### Biaxial strain in the (001) plane as a means of setting the strain normal to the plane of ZrNb2N3 (Immm)

At which biaxial strain in the (001) plane does the strain normal to the plane of ZrNb2N3 (Immm) attain -2.02 %, within a tolerance of 0.20 %? This question is addressed by r2SCAN calculations in VASP. The set of settings at which runs were possible comprises -2, -1, +1 and +2 % and no others.

The first run, at -1 %, gives 1.01 %.

The current value is too high. As a crystal that is stretched in a plane usually gets thinner across it, the appropriate next setting is +2 %, for which the calculation returned -1.88 %.

This value lies within the tolerance, and the search therefore ends after two runs.